Using PBE in CP2K, we search for the biaxial strain in the (010) plane that gives Ta2O5 (Pmmn) a band gap of 2.324 eV, within 0.009 eV. At settings other than 0, +0.75, +1.5 and +2.25 %, no runs could be done.

The search begins at 0 %, and the result there is 2.261 eV.

With the first run at the limit of the range and its value too low, only the settings on the far side were left to try. +1.5 % came next and gave 2.382 eV.

A straight line through the last two runs reaches the target at about +0.78 %. The nearest available setting is +0.75 %, which gives 2.325 eV.

The difference from the target is within the tolerance, and the search was complete after three runs.